The pressure is sought at which the density of TiVMoN3 (P3m1) reaches 7.18 g/cm³, within 0.01 g/cm³. This is answered by calculations with PET-OMAD-S in UPET 0.3.1. Calculations can be carried out at 0, 1.5, 3, 4.5 and 6 GPa, and at no other settings.

The starting point is 0 GPa. There, 7.14 g/cm³ is found. 3 GPa is chosen next. The reason is that the current value is too low and pressure raises the density. The run at 3 GPa gives 7.21 g/cm³.

A straight line through the last two results points to about 1.7 GPa. The closest available setting, 1.5 GPa, gives 7.18 g/cm³. This meets the target: 7.18 g/cm³ at 1.5 GPa. The total is three runs.